The aim is to find which of 10 films with (110) faces that contain fluorine has an electron affinity of 1.64 eV, within 0.10 eV. The electron affinity is calculated with PBE in GPAW 26.7.0, one candidate at a time. Values of the mean nearest-neighbour distance for the candidates are known from earlier calculations and are collected below.

| candidate | crystal structure | film | mean nearest-neighbour distance (Å) |
|---|---|---|---|
| PtF4(110) | Fdd2 | 6.8 Å | 1.919 |
| Na2ClF(110) | P4/mmm | 8.0 Å | 2.474 |
| K2SiF6(110) | Fm-3m | 8.8 Å | 1.971 |
| KNaGeF6(110) | F-43m | 11.7 Å | 1.980 |
| ZnF2(110) | rutile | 6.8 Å | 1.991 |
| K2SiBrF5(110) | – | 12 Å, Br at the surface | 2.048 |
| Cs2GeF6(110) | Fm-3m | 6.5 Å | 2.114 |
| Cs2ScInF6(110) | Fm-3m | 6.7 Å | 2.256 |
| CsRbClF(110) | P4mm | 9.5 Å | 2.867 |
| Pb2ClOF(110) | Cmme | 8.0 Å | 2.400 |

For films with (110) faces that contain fluorine, earlier results show a general trend: where the mean nearest-neighbour distance is larger, the electron affinity is mostly smaller. This trend guides the choice.

For the first candidate, PtF4(110), the calculated electron affinity is 8.25 eV. Because the last result is too high, the search moves to a crystal with a larger mean nearest-neighbour distance, namely CsRbClF(110) (2.867 Å). The result is 1.16 eV. The result lies below the target, so the search turns to Na2ClF(110), whose mean nearest-neighbour distance of 2.474 Å is smaller. Its calculated value is 1.74 eV. This is close enough to the target of 1.64 eV, and the search among the crystals ends here.